Among 12 crystals that contain arsenic, one with a formation energy of -0.976 eV/atom within 0.060 eV/atom is sought. The calculations use PBE+U in VASP, one candidate at a time.

Each candidate's volume per atom, taken from earlier calculations, appears in the following table.

| candidate | volume per atom (Å³) |
|---|---|
| Ca2Li5Eu2As5 (Cmcm) | 22.0 |
| MnAg5AsO6 (P-31c) | 13.4 |
| LiNiAsO4 (Pnma) | 11.0 |
| Fe2As2O7 (C2/m) | 12.8 |
| VFe2As3O12 (Cmm2) | 10.2 |
| Gd2Hg2Pt4As3 (I4_1/amd) | 21.1 |
| Ba2MnAs2O8 (C2/m) | 18.4 |
| CrFeAsO5 (C2/c) | 12.3 |
| EuNi9As5 (P6_3/mmc) | 14.7 |
| Eu3TlAs3 (Pnma) | 29.7 |
| Li20Gd2ErAs6 (Fm-3m) | 18.6 |
| BaNi2As2O8 (R-3) | 13.4 |

In earlier results for crystals that contain arsenic, volume per atom and formation energy mostly rise together: a larger volume per atom goes with a higher formation energy. This guides the choice.

The first candidate is VFe2As3O12, with a formation energy of -1.773 eV/atom. Since the result is too low, Li20Gd2ErAs6 is chosen next for its larger volume per atom of 18.6 Å³, and it gives -0.410 eV/atom. Next, EuNi9As5 is chosen, since its volume per atom of 14.7 Å³ lies nearest to the 15.1 Å³ given by a straight line through the last two results. It gives -0.432 eV/atom. Since the result is too high, LiNiAsO4 is chosen next for its smaller volume per atom of 11.0 Å³, and it gives -1.827 eV/atom. Too low. Next is MnAg5AsO6, whose volume per atom of 13.4 Å³ is larger, with a result of -0.976 eV/atom. Here the result is within the tolerance around the target -0.976 eV/atom, so this is the crystal sought.